This entry determines, by HSEsol calculations in VASP, the thickness of a film with (111) faces at which K2S (antifluorite) attains an electron affinity of 1.038 eV within 0.006 eV. Before these calculations I relaxed the crystal structures with a different method, r2SCAN. For this question I am restricted to runs at 4.3, 8.6, 12.9 and 17.2 Å.

I start at 17.2 Å and obtain 0.986 eV.

I began at an extreme setting, and the value came out too low. That leaves the settings on a single side, and of these I take 8.6 Å next. The result is 1.034 eV. This result lies close enough to 1.038 eV, and the search ends after two runs.